Using PET-OMat-S in UPET 0.3.1, the strain along [001] under uniaxial stress is varied until the uniaxial stress of Ge3SnO8 (P2) lies within 0.6 GPa of -2.8 GPa. The available settings were limited to -2, -1, +1 and +2 %.

Starting at +1 %, the calculation gives 2.8 GPa. The value so far is too high. Since more stretching needs more tensile stress, the next setting is -2 %, which gives -5.7 GPa.

According to a straight line through the two latest runs, the target should be met near -1.0 %. The nearest setting, -1 %, gives -2.9 GPa. This is within the tolerance, and the search ends after three runs.

The table that follows gives every run in the sequence in which it was carried out.

\begin{tabular}{lr}
\hline
strain (\%) & uniaxial stress (GPa) \\
\hline
1 & 2.8 \\
-2 & -5.7 \\
-1 & -2.9 \\
\hline
\end{tabular}